A search of crystals of four elements for a given formation energy

Goal: a formation energy of −0.628 eV/atom, within 0.070 eV/atom, among 13 crystals of four elements. Candidates are run singly with PBE in VASP.

Each candidate's mean atomic mass is known in advance:

```json
[
  {"candidate": "Rb4CrPtF12", "structure": "R-3m", "mean atomic mass (u)": 45.38},
  {"candidate": "TaIr2RuO8", "structure": "Cmm2", "mean atomic mass (u)": 66.20},
  {"candidate": "TiMoPb2O6", "structure": "Fm-3m", "mean atomic mass (u)": 65.42},
  {"candidate": "ZnCdCo4O8", "structure": "F-43m", "mean atomic mass (u)": 38.68},
  {"candidate": "Hf9CrMo3As", "structure": "P6_3/mmc", "mean atomic mass (u)": 144.37},
  {"candidate": "La2Zn2CoRh", "structure": "Pnma", "mean atomic mass (u)": 95.07},
  {"candidate": "Y2ScAlN4", "structure": "R-3m", "mean atomic mass (u)": 38.22},
  {"candidate": "ZrHfNi2Sn2", "structure": "R3m", "mean atomic mass (u)": 104.09},
  {"candidate": "ZrSi2PbO8", "structure": "Pmmm", "mean atomic mass (u)": 40.22},
  {"candidate": "ZrHfCo6B", "structure": "P4mm", "mean atomic mass (u)": 70.46},
  {"candidate": "IrMoSiGe", "structure": "Pmm2", "mean atomic mass (u)": 97.22},
  {"candidate": "Sc2AlGaN4", "structure": "P4/mmm", "mean atomic mass (u)": 30.33},
  {"candidate": "SnPb4Se3S2", "structure": "R-3m", "mean atomic mass (u)": 124.85}
]
```

In earlier results for crystals of four elements, the mean atomic mass and the formation energy mostly rise together. A candidate with a higher mean atomic mass is therefore expected to have a higher formation energy.

First run: Hf9CrMo3As, giving −0.246 eV/atom. The value is too high. SnPb4Se3S2, whose mean atomic mass is lower at 124.85 u, gives −0.529 eV/atom. ZrHfNi2Sn2 follows, chosen for its lower mean atomic mass of 104.09 u. Result: −0.662 eV/atom. That meets the target within the tolerance. This crystal is the one sought, and the search ends here.